The task is to find which of 14 crystals of space group Cm has a formation energy of -0.44 eV/atom, within 0.10 eV/atom. The formation energy is calculated for one candidate at a time with MACE-MPA-0 in MACE.

The table below lists the volume per atom of every candidate, as known from earlier calculations.

| candidate | volume per atom (Å³) |
|---|---|
| YAl2Ga2InAs6 | 26.1 |
| ZrTa3Nb2N3 | 14.0 |
| InBSb2 | 22.6 |
| AlGa3P2N2 | 15.7 |
| MgSiO3 | 10.9 |
| Ge2Sn2TeSe3 | 27.3 |
| NbReSi2Ge2 | 14.5 |
| Zn4Cd2TeSe2S3 | 24.7 |
| GaIn5N6 | 15.3 |
| Zn4Ge3SnO12 | 15.4 |
| Mg2Zn2CdO5 | 13.1 |
| Mg3Zn2SnO6 | 13.4 |
| Li2TaNbO6 | 12.8 |
| YAlGaN3 | 13.0 |

The search is guided by a trend seen in earlier results for crystals of space group Cm. Those with a larger volume per atom mostly also have a higher formation energy.

1. First up is Zn4Cd2TeSe2S3, with a result of -0.63 eV/atom.
2. Too low, so we choose a larger volume per atom. The next candidate is YAl2Ga2InAs6 (26.1 Å³), which gives -0.42 eV/atom.

This is the crystal the search was looking for.